We want a minimum direct gap of 6.33 eV for MgO (rock salt), within 0.01 eV. The setting to change is the shear strain between [001] and [110]. All runs are HSE06 calculations in VASP. The choice is limited to 0, +1.8, +3.6 and +5.4 %. A run at a setting in between is not possible.

The first run, at +3.6 %, gives 6.42 eV. The value is too high. We do not yet know the direction, so a second run is made at +1.8 %. The result is 6.49 eV. Fit a straight line to the last two points. It predicts the target at about +5.9 %. So we try +5.4 %, which gives 6.33 eV. This is close enough to 6.33 eV. The search ends after three runs.